**Which of the crystals of space group P3m1 has the wanted density**

Problem: find a crystal among 15 crystals of space group P3m1 with a density of 12.841 g/cm³, within 0.400 g/cm³. Method: calculate the density with MACE-MPA-0 in MACE 0.3.16, candidate by candidate.

The following table gives the known mean atomic mass for each candidate.

```
candidate    mean atomic mass (u)
V3Ge2Sn2C3                  57.15
EuZn2AsP                    77.72
CuGeO2                      42.04
CsScWMoO8                   48.80
TiTa2NbCo8                  81.18
Ga6Sb5As                    91.84
TiSn3O8                     44.33
TaW2Mo2C5                   80.06
LaYSe3                      92.95
Mg3HgTe2SeS                 79.97
Cd6SeS5                     76.14
Ni4Ag5Sn3                   94.19
Ga7InP8                     53.17
FeCoPt                     103.29
Al2In4Sb5N                  94.67
```

Earlier results for crystals of space group P3m1 show that those with a higher mean atomic mass mostly have a higher density. This guides the choice.

First, EuZn2AsP is calculated. The result is 6.162 g/cm³. The value falls short of the target, which points to a crystal with a higher mean atomic mass. FeCoPt has 103.29 u, and its calculation gives 12.949 g/cm³. No further crystals need to be checked, since this one is within the tolerance of the target.